Which of 10 films that contain aluminium has an ionisation energy of 5.5 eV, within 0.1 eV? We calculate the ionisation energy with HSE06 in VASP, one candidate at a time. Before these calculations, the structures had been relaxed with another method, r2SCAN.

The table below collects the band gap of the candidates, taken from earlier calculations.

| candidate | crystal structure | film | band gap (eV) |
|---|---|---|---|
| Sc2AlIn3N6(010) | C2/m | 14.4 Å | 1.238 |
| AlGa4Sb5(100) | Imm2 | 6.5 Å | 0.600 |
| Sc3AlInN5(010) | Imm2 | 9.0 Å | 2.094 |
| AlGa2SbAs2(11-20) | P3m1 | 4.1 Å | 2.205 |
| ScAl2GaO6(10-10) | P-3m1 | 8.2 Å | 4.068 |
| AlIn2SbP2(010) | Imm2 | 8.6 Å | 1.249 |
| AlP(110) | zinc blende | 17.4 Å | 1.893 |
| AlIn2Sb3(100) | I-4m2 | 4.5 Å | 1.716 |
| Al4Sb2AsP(010) | Cm | 4.1 Å | 2.522 |
| Al3GaBiAs3(11-20) | R3m | 10.3 Å | 0.900 |

The choice of candidate is guided by earlier results for films that contain aluminium, in which a larger band gap mostly came with a higher ionisation energy. First, we calculate ScAl2GaO6(10-10). The result is 7.2 eV. That is too high. Moving to a smaller band gap, we take Sc3AlInN5(010), whose band gap is 2.094 eV. Its result is 4.5 eV. From a linear estimate, a band gap of about 2.825 eV should hit the target. Of the remaining crystals, Al4Sb2AsP(010) is closest at 2.522 eV, and its result is 6.0 eV. The linear estimate from the last two results is a band gap of about 2.379 eV. The closest remaining candidate is AlGa2SbAs2(11-20), with 2.205 eV, and it yields 5.7 eV. After four runs, the search ends without a match. From the results so far and the rule that guided the search, the crystal we are looking for should have a band gap between 2.094 eV and 2.205 eV. However, none of the untried candidates falls in that range. The closest result was that of AlGa2SbAs2(11-20), at 5.7 eV.